# Searching crystals that contain zirconium for a target density

In this exercise, the density of 11 crystals that contain zirconium is calculated one candidate at a time, using PBEsol in VASP 6.6.1, until one comes within 0.200 g/cm³ of 5.806 g/cm³. The mean atomic mass needs no calculation, as it is known for all candidates. It is shown in the table below.

```
candidate       structure  mean atomic mass (u)
ZrPt2Si2           I4/mmm                107.51
ZrHfTi2Si4Ge4          P2                 64.03
CaLi2ZrAs4           P4mm                 55.61
ZrSiO4             Pmc2_1                 30.55
Zr2HfSiO8            C2/m                 43.08
ZrV2W3Si3            Amm2                 92.10
ZrAl3          Cu3Au type                 43.04
ZrVNiSi2            I-4m2                 51.41
Zr2AlN           P6_3/mmc                 55.86
ZrSiO4             I4_1/a                 30.55
ZrSiC2                 Pm                 35.83
```

Among crystals that contain zirconium, a higher mean atomic mass has mostly gone with a higher density in earlier results. This helps us decide which candidate to try. Our first candidate, CaLi2ZrAs4, gives 4.967 g/cm³. The value lies below the target, and the next choice is therefore ZrHfTi2Si4Ge4, with a higher mean atomic mass of 64.03 u. Its result is 6.756 g/cm³. A linear estimate from the last two results suggests a mean atomic mass of about 59.56 u. Among those left, Zr2AlN is nearest, with 55.86 u. Its result is 5.762 g/cm³. That is within the tolerance, so the search ends here after three runs.